# Selection among crystals of four elements by band gap

The search covers 9 crystals of four elements. Target: a band gap of 5.2 eV, tolerance 0.1 eV. Each candidate is calculated separately with SCAN in GPAW 26.7.0. Before these calculations, all structures had been relaxed with PBEsol. The candidates and their known mean atomic mass values are as follows.

\begin{tabular}{lrr}
\hline
candidate & structure & mean atomic mass (u) \\
\hline
YScIn2N4 & Pmm2 & 52 \\
Ga3SbAsP & P3m1 & 73 \\
GaIn2BN4 & P3m1 & 46 \\
Ba2HfPbO6 & P4/mmm & 76 \\
AlGaW4C2 & P-6m2 & 107 \\
RbKPtCl6 & F-43m & 59 \\
ZnCu2GeSe4 & I-42m & 73 \\
Sc2InBiO6 & Cm & 51 \\
LiCNO & R3m & 12 \\
\hline
\end{tabular}

Guide for crystals of four elements: a higher mean atomic mass mostly means a smaller band gap, according to earlier results.

First run: AlGaW4C2, giving 0.0 eV. The result is below the target, so the next candidate has a lower mean atomic mass: LiCNO, at 12 u. It gives 5.2 eV. This crystal meets the target of 5.2 eV within tolerance. The search ends after two runs.